At what biaxial strain in the (001) plane is the density of BaTi2PbO6 (Pm) 7.074 g/cm³, to within 0.007 g/cm³? We find out with PET-OMat-S+D3(BJ) calculations in UPET. Runs are possible only at -1.5, -1, -0.5 and 0 %.

We start at 0 % and get 6.928 g/cm³. With the value too low, the search turns to -1 %, because stretching a crystal usually lowers its density. The run gives 7.022 g/cm³. The last two runs, joined by a straight line, point to about -1.55 %. The next run, at -1.5 %, the nearest available setting, gives 7.071 g/cm³. The result is close enough to the target of 7.074 g/cm³. The search stops here.